We searched 14 crystals of space group R3m for a mean nearest-neighbour distance of 2.3942 Å within 0.0200 Å, running PBE+D3(BJ) in VASP 6.6.1 on one candidate at a time.

The known mean atomic mass of all candidates is given below.

| candidate | mean atomic mass (u) |
|---|---|
| YAgTeSe | 101 |
| NiPtSe2 | 103 |
| ZrHfI2N2 | 92 |
| BiSbSe3 | 114 |
| Cd2AsCl | 84 |
| NiSO | 36 |
| Mg2AsCl | 40 |
| GeSnSbP | 86 |
| AlAuTeS | 96 |
| InTlTe3 | 140 |
| NbTeSe | 100 |
| AlAuPBr | 84 |
| ReMoS4 | 68 |
| NbTeS | 84 |

The choice was guided by earlier results for crystals of space group R3m: a higher mean atomic mass mostly went with a larger mean nearest-neighbour distance.

The search began with NiSO, at 2.0534 Å. Since the result was too low, we chose ReMoS4, with a higher mean atomic mass of 68 u. It gave 2.3975 Å. It met the target of 2.3942 Å, so no further crystals were examined.